### Finding the biaxial strain in the (001) plane that gives MgZnSi2N4 (Pc) the density we want

Which biaxial strain in the (001) plane gives MgZnSi2N4 (Pc) a density of 4.107 g/cm³, to within 0.008 g/cm³? We find out by calculating with PET-MAD-S 1.6+D3(BJ) in UPET. The runs are limited to -1, 0, +1 and +2 %, and nothing in between.

At 0 %, our first calculation gives 4.056 g/cm³. Right now we are too low. Here the physics helps: stretching a crystal usually lowers its density. That points us to -1 %, which gives 4.106 g/cm³. Close enough: the result sits within the tolerance, so the search ends here.